# Candidates among crystals that contain molybdenum for a specified formation energy

This brief looks among 15 crystals that contain molybdenum for one with a formation energy of −0.803 eV/atom, with a tolerance of 0.050 eV/atom. Runs use r2SCAN in GPAW, one candidate at a time. The table shows the mean atomic mass, which is known for all candidates.

| candidate | mean atomic mass (u) |
|---|---|
| Ta2Mo2Si5Ge3 (Amm2) | 76 |
| ReWMoSe9 (P3m1) | 98 |
| IrMo (R-3m) | 144 |
| Pt2WMo (Pm) | 167 |
| TaWMoN3 (R3) | 84 |
| HfMoN2 (C2/m) | 76 |
| TaMo3 (R-3m) | 117 |
| Ti2MoSi6 (C222) | 40 |
| Co2Ru3Mo3 (R32) | 89 |
| ZrNb2MoN4 (Cm) | 54 |
| Ba2WMoO6 (Fm-3m) | 65 |
| Ti4Ta2NbMoC8 (Pm) | 52 |
| AlMo2 (I4/mmm) | 73 |
| TiMoN2 (P-3m1) | 43 |
| Ta3MoC4 (Pm-3m) | 86 |

Guide for the choice: in earlier results for crystals that contain molybdenum, crystals with a higher mean atomic mass have mostly had a higher formation energy.

1. First, ReWMoSe9: 0.171 eV/atom.
2. Too high. I pick Ti4Ta2NbMoC8, with a lower mean atomic mass of 52 u, and get −0.804 eV/atom.

This crystal meets the target, which ends the search after two runs.